In this example, runs with r2SCAN in GPAW are made at different settings of pressure until the mean nearest-neighbour distance of AlPt (P2_13) lies within 0.0010 Å of 2.5957 Å. Only the settings 0, 2, 4 and 8 GPa can be computed.

A first calculation at 8 GPa gives 2.5787 Å. The current value is too low, and pressure usually brings the atoms closer together. Accordingly, 4 GPa is chosen next. It gives 2.5927 Å. Continuing in the same direction, the next run is at 0 GPa, giving 2.6077 Å. The target is bracketed by the runs at 0 GPa and 4 GPa. At 2 GPa, in between, the result is 2.6001 Å. Thus no setting qualifies. The target of 2.5957 Å is bracketed by 2 GPa and 4 GPa, adjacent in the list of settings, and both fall outside the tolerance. Closest: 4 GPa, with 2.5927 Å. Linear interpolation between the two results: about 3.2 GPa.